The search covers 11 crystals that contain lutetium, with a target mean nearest-neighbour distance of 2.80 Å and a tolerance of 0.04 Å. The mean nearest-neighbour distance of one candidate at a time is calculated with r2SCAN in VASP 6.6.1. Each candidate is listed below with its mean atomic mass, which is already known.

<table>
<tr><th>candidate</th><th>structure</th><th>mean atomic mass (u)</th></tr>
<tr><td>LuScTa2O8</td><td>Cm</td><td>59.2</td></tr>
<tr><td>Lu2SiGeO7</td><td>Cm</td><td>51.1</td></tr>
<tr><td>LuYP4C4</td><td>P4/m</td><td>43.6</td></tr>
<tr><td>LuInCu2</td><td>Heusler</td><td>104.2</td></tr>
<tr><td>LuInN2</td><td>P4/mmm</td><td>79.5</td></tr>
<tr><td>LuScO3</td><td>R3c</td><td>53.6</td></tr>
<tr><td>LuYAl6</td><td>P4/mmm</td><td>53.2</td></tr>
<tr><td>KLuS2</td><td>R-3m</td><td>69.5</td></tr>
<tr><td>Ba2LuNbO6</td><td>Fm-3m</td><td>63.9</td></tr>
<tr><td>LaLuCO</td><td>R3m</td><td>85.5</td></tr>
<tr><td>LaLuS3</td><td>Pnma</td><td>82.0</td></tr>
</table>

The choice of candidates follows a trend seen in earlier results for crystals that contain lutetium, where a higher mean atomic mass mostly goes with a larger mean nearest-neighbour distance. For LuYP4C4, the first candidate, the mean nearest-neighbour distance comes out as 1.92 Å. The value lies below the target, so LaLuS3, whose mean atomic mass is higher at 82.0 u, is calculated next. It gives 2.69 Å. Linear estimation from the last two results places the target near a mean atomic mass of 87.5 u. The closest remaining candidate is LaLuCO, at 85.5 u, which gives 2.47 Å. For LaLuCO, the result departed from the target, in contrast to the expected trend. This shows that the mean atomic mass alone does not decide the result. The search continues. With the result too low, the search turns to a higher mean atomic mass. LuInCu2, with 104.2 u, gives 2.82 Å. This matches the target within the tolerance, so this crystal is the one sought.